# Adjusting pressure to set the lattice parameter a of Co2NiSi6 (P-3m1)

Calculations with SevenNet-0 in SevenNet were used to find the pressure at which the lattice parameter a of Co2NiSi6 (P-3m1) came to 3.7451 Å, to within 0.0050 Å. Runs were available for 0, 4, 8, 12 and 16 GPa, and only for these.

The run at 0 GPa came first and yielded 3.8111 Å.

The value so far was too high. Because pressure usually shortens the lattice parameters, the next run used 8 GPa, which gave 3.7486 Å. The search ended here, since the result was within the tolerance.